Matching a required minimum direct gap across crystals of four elements

Which of the 10 crystals of four elements has a minimum direct gap of 1.15 eV, within 0.04 eV? To answer this, candidates were calculated one after another with SOGGA in VASP 6.6.1.

The candidates and their known mean atomic masses are listed in the table below.

```json
[
  {"candidate": "Zn2CdSeS2", "structure": "I-4m2", "mean atomic mass (u)": 64.38},
  {"candidate": "Al4SeC2S", "structure": "I-4", "mean atomic mass (u)": 30.37},
  {"candidate": "In4SeC2S", "structure": "I-4", "mean atomic mass (u)": 74.29},
  {"candidate": "Cu2HgSiTe4", "structure": "Pmn2_1", "mean atomic mass (u)": 108.27},
  {"candidate": "Cu2HgSiS4", "structure": "Pmn2_1", "mean atomic mass (u)": 60.50},
  {"candidate": "ZnHg2PbTe4", "structure": "R3m", "mean atomic mass (u)": 148.02},
  {"candidate": "MgHg2PbTe4", "structure": "R3m", "mean atomic mass (u)": 142.89},
  {"candidate": "YSc2InN4", "structure": "P4/mmm", "mean atomic mass (u)": 43.71},
  {"candidate": "MgZn2SeS2", "structure": "I-4m2", "mean atomic mass (u)": 49.69},
  {"candidate": "Al3GaIn2As6", "structure": "P3m1", "mean atomic mass (u)": 69.15}
]
```

For crystals of four elements, previous calculations indicate that those with a higher mean atomic mass mostly have a smaller minimum direct gap, and the next candidate was chosen on this basis. The initial candidate was Al3GaIn2As6, whose minimum direct gap came out at 0.32 eV. With the result below the target, the search moved to Al4SeC2S, whose mean atomic mass is lower at 30.37 u, and obtained 1.25 eV. A straight line through the last two results places the target at a mean atomic mass of about 34.54 u. Of the remaining candidates, YSc2InN4 (43.71 u) comes closest, and it gave 0.44 eV. The search was therefore concluded without a match. The results, taken together with the guiding rule, place the mean atomic mass of the sought crystal between 30.37 u and 43.71 u, whereas no remaining candidate lies in that interval. Of the crystals examined, Al4SeC2S came nearest, with 1.25 eV.